# Which of the crystals of space group R3m has the longitudinal speed of sound we want

Among 10 crystals of space group R3m, I searched for one with a longitudinal speed of sound of 6.212 km/s, within 0.100 km/s. The calculations used PBE in VASP, one candidate per run. I looked up the volume per atom for each candidate in earlier calculations. The table below lists them.

| candidate | volume per atom (Å³) |
|---|---|
| Al3GaSb3As | 28.5 |
| Zn3Ga2O6 | 11.6 |
| In4SbAsP2 | 29.6 |
| ScInN2 | 15.3 |
| Si9Sn | 21.8 |
| Nb2MnCoSb2 | 17.8 |
| Mg2Cd2Te3Se | 33.6 |
| MgGeN2 | 12.3 |
| Al5As2P3 | 21.9 |
| AgSbS2 | 24.1 |

For crystals of space group R3m, earlier results link the two properties in opposite directions. Those with a larger volume per atom mostly have a lower longitudinal speed of sound. I picked candidates on that basis. The first candidate is MgGeN2. Its longitudinal speed of sound comes out as 7.240 km/s. The value is too high. Next came Nb2MnCoSb2, with a larger volume per atom of 17.8 Å³. That gives 5.585 km/s. A straight line through the last two results puts the target at a volume per atom of about 15.7 Å³. ScInN2 comes nearest among those left, at 15.3 Å³. It gives 6.154 km/s. That settles it, after three runs in total.